Using the biaxial strain in the (110) plane to bring the band gap of GaAs (zinc blende) to a chosen value

The question was at which biaxial strain in the (110) plane the band gap of GaAs (zinc blende) would reach 0.38 eV, within 0.02 eV, and we answered it with PBE+D3 calculations in SIESTA 5.4.2. Only the settings -2, -1, 0 and +2 % are admissible for the calculations.

To begin with we ran at 0 %, and the result was 0.25 eV. That was too low, and from one run we could not tell which way to move, so we ran a second one at -2 %. It gave 0.37 eV. With 0.37 eV at -2 %, the target was met. That took two runs in total.